At which biaxial strain in the (0001) plane does the Fermi velocity of LiNiO2 (R-3m) reach 1.542 ×10⁵ m/s, within 0.005 ×10⁵ m/s? I ran PBE calculations in Quantum ESPRESSO to find out. The runs are limited to the following settings: -1.5, -0.75, 0, +0.75 and +1.5 %.

Starting point 0 %, result 1.558 ×10⁵ m/s. That's too high, and one run doesn't show which way to go, so the next is at −1.5 %. It gives 1.614 ×10⁵ m/s. Drawing a straight line through the last two results puts the target near +0.43 %. I ran the nearest setting, +0.75 %, and got 1.531 ×10⁵ m/s. The target of 1.542 ×10⁵ m/s lies between the results for 0 % and +0.75 %, which are neighbouring settings, but neither result is within the tolerance. The closest is +0.75 %, with 1.531 ×10⁵ m/s. A straight line between the two results reaches the target at about +0.44 %.